Which of the crystals of three elements has the wanted band gap

Here the question is which of 10 crystals of three elements gives a band gap of 5.14 eV. A deviation of 0.20 eV is allowed. The band gap is calculated candidate by candidate, using r2SCAN in the unnamed plane-wave code.

For each candidate, the mean atomic mass is known in advance. It is shown below.

| candidate | mean atomic mass (u) |
|---|---|
| CoNiAs2 (P-3m1) | 66.87 |
| Mg4ClF7 (Pm) | 22.14 |
| HfTaC2 (P-3m1) | 95.87 |
| Ni6MoSi6 (P6/mmm) | 47.43 |
| TiCuMo (P4/nmm) | 69.12 |
| ZrVO4 (Pc) | 34.36 |
| In7As6P (R3) | 91.73 |
| Au3PS4 (I-42m) | 93.77 |
| CsCd4P3 (R-3m) | 84.43 |
| HfTiO4 (F-43m) | 48.39 |

The choice is guided by earlier results. In crystals of three elements, the mean atomic mass and the band gap mostly move in opposite directions. A higher mean atomic mass points to a smaller band gap.

The search begins with CoNiAs2. The band gap is 0.00 eV.

The value falls short. So the search moves to a lower mean atomic mass. Next is Mg4ClF7, with 22.14 u. It yields 5.14 eV.

Mg4ClF7 gives 5.14 eV. This meets the target of 5.14 eV. The search took two runs.